For Zr (hcp), the task is to locate the pressure that gives a density of 7.36 g/cm³, with a tolerance of 0.09 g/cm³. The runs are done with r2SCAN in the unnamed code. We cannot choose the setting freely, because runs are possible only at -2, -1, 0, 0.9, 2.1, 4.5, 9, 15, 22.5 and 30 GPa.

Our first run is at 0 GPa. It gives 6.45 g/cm³. Our current result is too low. We know from physics that pressure raises the density. This points to 9 GPa as the next setting, and the calculation gives 7.00 g/cm³. Drawing a straight line through the last two results, we expect the target near 14.89 GPa. We run the closest available setting, 15 GPa, and obtain 7.33 g/cm³. This is within the tolerance of the target, so the search ends here.

Each run mentioned above appears in the table that follows, in the sequence in which it was carried out.

| pressure (GPa) | density (g/cm³) |
|---|---|
| 0 | 6.45 |
| 9 | 7.00 |
| 15 | 7.33 |